The question addressed here is what pressure gives H3C4S3N (P2_1/c) an effective hole mass of 1.195 mₑ, within 0.010 mₑ. It is answered by a sequence of r2SCAN calculations in VASP. All structures used here were previously relaxed with HSE06+D3. Calculations are available only at the following settings: 0, 0.5, 1 and 2 GPa.

The initial setting is 0.5 GPa, and the corresponding result is 1.023 mₑ.

As the result falls short of the target and the direction of change is not yet known, a further run follows at 0 GPa, giving 1.197 mₑ.

This is close enough to the target of 1.195 mₑ to satisfy the tolerance. The search therefore ends, having required two runs.